We want the maximum atomic spin moment of FeNi (Pmmn) to be 2.507 μB, within 0.004 μB, and vary the biaxial strain in the (001) plane to get there. The calculations use PBEsol in VASP. The available settings are -2, -1, 0, +1 and +2 %. Runs at other values are not possible.

Run 1 is at +1 %. It gives 2.516 μB. That is higher than wanted, but from one run the direction is unclear. A run at −1 % gives 2.475 μB. Since the results at −1 % and +1 % bracket the target, we try 0 %, which lies in between, and get 2.496 μB. Since 0 % and +1 % are adjacent settings and the target 2.507 μB lies between their results, the search cannot go further. Neither result is within the tolerance. The closer is +1 %, giving 2.516 μB. A linear estimate between the two places the target at roughly +0.6 %.